Calculations with PBEsol in VASP 6.6.1, performed for one candidate at a time, were used to find which of 11 crystals that contain aluminium has an effective electron mass of 0.26 mₑ, within 0.02 mₑ. As a starting point, the following table gives the minimum direct gap of each candidate from earlier calculations.

| candidate | structure | minimum direct gap (eV) |
|---|---|---|
| AlSbP2 | Cm | 0.6 |
| YAlGa2N4 | R3m | 1.4 |
| Al5GaSb3As3 | Pm | 0.5 |
| Na2AlGaO4 | Pc | 3.4 |
| AlCd2AuTe4 | I-42m | 0.4 |
| TaAlO4 | C2/c | 3.3 |
| LuAlGa2S6 | R3 | 1.3 |
| AlGa7N8 | Cm | 2.1 |
| La2YAl3O9 | Cmmm | 3.4 |
| Al2SbAs | P-4m2 | 0.6 |
| TaAlN2O | C2/m | 1.4 |

The choice of the next candidate was based on earlier results for crystals that contain aluminium, in which a larger minimum direct gap mostly accompanies a larger effective electron mass. For TaAlO4, the first candidate, the calculated effective electron mass is 2.75 mₑ. With the value above the target, we turned to AlCd2AuTe4, whose minimum direct gap is smaller at 0.4 eV, giving 0.04 mₑ. With the value below the target, we turned to AlSbP2, whose minimum direct gap is larger at 0.6 eV, giving 0.25 mₑ. No other candidates were needed, because this crystal meets the target of 0.26 mₑ within the tolerance.